Target: a density of 7.35 g/cm³ for ScCu3Se3 (R-3), within 0.05 g/cm³. Parameter: pressure. Method: PET-OMat-S+D3(BJ) in UPET. Settings other than 0, 5, 10 and 15 GPa cannot be run.

At 0 GPa, the calculated value is 6.34 g/cm³. Pressure raises the density, and the value so far is too low. The next run accordingly uses 5 GPa and yields 6.73 g/cm³. A straight line through the last two points meets the target at about 12.9 GPa, so the next run is at 15 GPa, the nearest available setting. It gives 7.36 g/cm³. The result is within the tolerance, so no further runs are needed. Total: three runs.